Locating a crystal of a given formation energy among crystals of space group Cm

The study searches 14 crystals of space group Cm for one with a formation energy of -2.3322 eV/atom, within 0.1000 eV/atom. We compute the formation energy for one candidate after another, using PBEsol in CP2K.

From earlier calculations, the mean nearest-neighbour distance of each candidate is known:

```
candidate      mean nearest-neighbour distance (Å)
Al8In2As5P5                                 2.4261
SiSn2C                                      2.2132
MnCo2Ni4PtB8                                1.9400
Ta3NbN4O4                                   1.9332
HfGa2MoO8                                   1.8792
Cd2Hg2SeS3                                  2.5665
ZrTi3O8                                     1.8792
ZrSn2Pb3O9                                  2.1298
Co3SiSn3                                    2.4038
SiGe2C                                      2.0806
SiPb2C                                      2.2236
Al8In2Sb4AsP5                               2.4711
TaNb2VO10                                   1.8585
NiCu3Pt2                                    2.5453
```

The choice follows a trend in earlier results for crystals of space group Cm: a larger mean nearest-neighbour distance usually comes with a higher formation energy.

The search starts with SiSn2C and yields 0.5840 eV/atom.

The result exceeds the target. We therefore pick TaNb2VO10, whose mean nearest-neighbour distance is smaller at 1.8585 Å, and obtain -2.6056 eV/atom.

Too low. The next candidate, Ta3NbN4O4, has a larger mean nearest-neighbour distance (1.9332 Å) and yields -2.0466 eV/atom.

Since the value lies above the target, we choose a smaller mean nearest-neighbour distance and calculate HfGa2MoO8 (1.8792 Å), which gives -2.2869 eV/atom.

That matches the target of -2.3322 eV/atom, and the search stops after four runs.